The minimum direct gap of GaP (zinc blende) is to be brought to 1.698 eV, within 0.010 eV. The required biaxial strain in the (001) plane is found by runs with revTPSS, done in VASP 6.6.1. Available settings: -0.8, 0, +0.8 and +1.6 %. No other settings can be run.

The first run is made at 0 %. It gives 1.954 eV.

The value is too high. Which way to go cannot be told from one run. A second run at -0.8 % gives 1.997 eV.

The direction was wrong. A run on the other side, at +1.6 %, gives 1.703 eV.

The target of 1.698 eV is therefore reached within the tolerance. The search stops here.

The runs are collected in the table below. They are given in the order in which they were carried out.

| strain (%) | minimum direct gap (eV) |
|---|---|
| 0 | 1.954 |
| -0.8 | 1.997 |
| 1.6 | 1.703 |